## Searching point defects in crystals that contain selenium for a target substitution energy

Here the aim was a substitution energy of 2.59 eV, within 0.07 eV, among 10 point defects in crystals that contain selenium. Each candidate was calculated in turn at the HSE06 level in VASP. Below, the candidates are listed together with their change in volume per atom, taken from earlier calculations.

\begin{tabular}{lrrr}
\hline
candidate & crystal structure & defect & change in volume (\%) \\
\hline
PbSe & rock salt & Cr-doped, cell of 54 atoms & -1.30 \\
AlCdAsSe & R3m & Hg-doped, cell of 28 atoms & 1.80 \\
Ga4SnSb2Se & I-42m & As-doped, cell of 40 atoms & -1.19 \\
Ga2CuAgTe2Se2 & C2 & Sb-doped, cell of 40 atoms & 0.15 \\
MgSe & zinc blende & Ti-doped, cell of 54 atoms & 0.26 \\
Mo3Se4 & R-3 & Te-doped, cell of 28 atoms & 0.50 \\
ScZrAgSe4 & Imma & Te-doped, cell of 56 atoms & 0.67 \\
CdSe & rock salt & S-doped, cell of 54 atoms & -0.43 \\
ScInSe2 & R3m & As-doped, cell of 52 atoms & -0.01 \\
InAgSe2 & I-42d & Ga-doped, cell of 40 atoms & -1.18 \\
\hline
\end{tabular}

Earlier results for point defects in crystals that contain selenium show that those with a larger change in volume per atom mostly have a higher substitution energy, and this trend guided the choice of candidates.

With Sb-doped Ga2CuAgTe2Se2 as the first candidate, the substitution energy is 1.49 eV.

With the value below the target, we turned to Hg-doped AlCdAsSe, whose change in volume per atom is larger at 1.80 %, giving 2.56 eV.

No other candidates were needed, because this crystal meets the target of 2.59 eV within the tolerance.